Sought: a crystal among 15 films that contain tungsten whose density of states near the Fermi level is 0.573 states/eV per atom, within 0.030 states/eV per atom. The density of states near the Fermi level is obtained with PBE in GPAW, for one candidate at a time. For each candidate, the mean nearest-neighbour distance had already been calculated. These values are collected in the table below.

<table>
<tr><th>candidate</th><th>crystal structure</th><th>film</th><th>mean nearest-neighbour distance (Å)</th></tr>
<tr><td>NbWO4(100)</td><td>I-4m2</td><td>6.0 Å</td><td>1.96</td></tr>
<tr><td>W3Si5Ge(010)</td><td>Fmm2</td><td>6.9 Å</td><td>2.53</td></tr>
<tr><td>WMoSi3Ge(110)</td><td>P4mm</td><td>9.2 Å</td><td>2.54</td></tr>
<tr><td>WO2(100)</td><td>–</td><td>10 Å, O at the surface</td><td>1.94</td></tr>
<tr><td>WMoC2(100)</td><td>Imm2</td><td>5.8 Å</td><td>2.09</td></tr>
<tr><td>WSiC2(10-10)</td><td>P6_3mc</td><td>13.4 Å</td><td>1.91</td></tr>
<tr><td>Nb2W5Mo3(100)</td><td>–</td><td>8 Å, Nb at the surface</td><td>2.68</td></tr>
<tr><td>WMo(100)</td><td>–</td><td>8 Å, Mo at the surface</td><td>2.66</td></tr>
<tr><td>W2MoSi6(100)</td><td>C2/m</td><td>15.7 Å</td><td>2.58</td></tr>
<tr><td>IrW(001)</td><td>Pmma</td><td>14.6 Å</td><td>2.72</td></tr>
<tr><td>WMoC(010)</td><td>Pna2_1</td><td>12.2 Å</td><td>2.09</td></tr>
<tr><td>TaWSi2Ge2(100)</td><td>C2/m</td><td>4.1 Å</td><td>2.57</td></tr>
<tr><td>WC(11-20)</td><td>WC type</td><td>4.4 Å</td><td>2.09</td></tr>
<tr><td>WP2(100)</td><td>C2/m</td><td>11.2 Å</td><td>2.42</td></tr>
<tr><td>HfWMoSi6(001)</td><td>–</td><td>10 Å, Hf at the surface</td><td>2.56</td></tr>
</table>

Earlier results for films that contain tungsten show that those with a larger mean nearest-neighbour distance mostly have a higher density of states near the Fermi level. This was used to guide the choice of candidates. First, IrW(001) is calculated, giving a density of states near the Fermi level of 0.804 states/eV per atom. With the result too high, W3Si5Ge(010) is taken next, as its mean nearest-neighbour distance of 2.53 Å is smaller. It gives 0.702 states/eV per atom. Since the value is too high, a candidate with a smaller mean nearest-neighbour distance is chosen. WMoC2(100) (2.09 Å) gives 0.585 states/eV per atom. The target of 0.573 states/eV per atom is matched within the tolerance by this crystal, and the search was closed after three runs.